# Searching crystals of space group C2/m for a target density of states near the Fermi level

Which of 14 crystals of space group C2/m has a density of states near the Fermi level of 0.65 states/eV per atom, within 0.05 states/eV per atom? Candidates were calculated one after another with PBE in VASP 6.6.1. All calculations were performed on structures relaxed beforehand with LDA.

The table below lists the known mean atomic mass of each candidate.

| candidate | mean atomic mass (u) |
|---|---|
| Ni3Sn2Sb2 | 94 |
| ZnAg3 | 97 |
| NbWSi4 | 65 |
| Ta3Nb2 | 146 |
| Zn3CuO4 | 40 |
| NbAs2 | 81 |
| RuWSi4 | 66 |
| Ta2Nb4C3 | 86 |
| CoGe | 66 |
| WMoSi4 | 65 |
| TiWSi4 | 57 |
| TaMnGe4 | 88 |
| Co4Ru3 | 77 |
| RbLuCd6 | 117 |

The choice of the next candidate was based on earlier results for crystals of space group C2/m, in which a higher mean atomic mass mostly accompanies a higher density of states near the Fermi level.

We began with Ni3Sn2Sb2, whose density of states near the Fermi level comes out as 0.40 states/eV per atom. With the value below the target, we turned to RbLuCd6, whose mean atomic mass is higher at 117 u, giving 0.48 states/eV per atom. Next, Ta3Nb2 was chosen for its higher mean atomic mass of 146 u, since the previous value was too low. It yields 1.31 states/eV per atom. With the results in hand and the search rule applied, the wanted crystal is expected to have a mean atomic mass between 117 u and 146 u. Among the candidates not yet tried, none lies in that range, and the search therefore ends here. The closest value was found for RbLuCd6, namely 0.48 states/eV per atom.